# Finding the biaxial strain in the (0001) plane at which ZrSn3Se4S4 (P3m1) has the desired volume per atom

Calculations with PBE+D3(BJ), run in VASP, are used to find the biaxial strain in the (0001) plane that gives ZrSn3Se4S4 (P3m1) a volume per atom of 24.2 Å³ within 0.1 Å³. Runs may be made at -1.2, 0, +1.2 and +2.4 %. No other settings are possible.

The first run, at −1.2 %, gives 23.5 Å³. The value obtained is too low. Physically, stretching a crystal usually gives it more volume. The search accordingly proceeds to 0 %, with a result of 23.9 Å³. A linear estimate through the two latest runs gives about +0.9 %. The run at the nearest setting, +1.2 %, yields 24.2 Å³. Since this is within the tolerance, the search is closed, having taken three runs in total.